Sb2Te3 (R-3m): setting the mean nearest-neighbour distance by share of Te replaced by Se

Goal: find the share of Te replaced by Se at which Sb2Te3 (R-3m) has a mean nearest-neighbour distance of 2.854 Å within 0.006 Å, using PET-OMat-S+D3(BJ) calculations in UPET 0.3.1. Sampling is restricted to 0, 33.3, 66.7, 83.3 and 100 %, with nothing in between.

At 33.3 %, the first run gives 2.945 Å.
With the value above target and no direction yet known, a run at 83.3 % follows and yields 2.850 Å.
The target of 2.854 Å is met within the tolerance, and the search is complete after two runs.